Target: a maximum gap near the Fermi level of 1.94 eV for LaAlO3 (R-3c), within 0.02 eV, to be reached by adjusting the share of Al replaced by Ni. Runs use r2SCAN in the unnamed plane-wave code. Calculations are available at 0, 7.14, 12.5 and 25 % and at no other settings.

A first calculation at 0 % yields 4.38 eV.
Since the first run was at the end of the range and already came out too high, the search can move in one direction only. 7.14 % gives 1.94 eV.
Target reached within the tolerance after two runs, so no further runs are needed.